Goal: a Debye temperature of 167.01 K for LaPb3 (Cu3Au type), within 3.00 K, by tuning the share of Pb replaced by Sn. Calculations: PBE in VASP. My runs have to be done at one of 0, 33.3, 66.7 and 100 %.

The first run, at 0 %, gives 151.16 K.
My starting point was already at the end of the range, and the result there was too low. That leaves only one direction to go, so the next run was 33.3 %, which gave 166.38 K.
Good enough: the result is within tolerance, and I made two runs in total.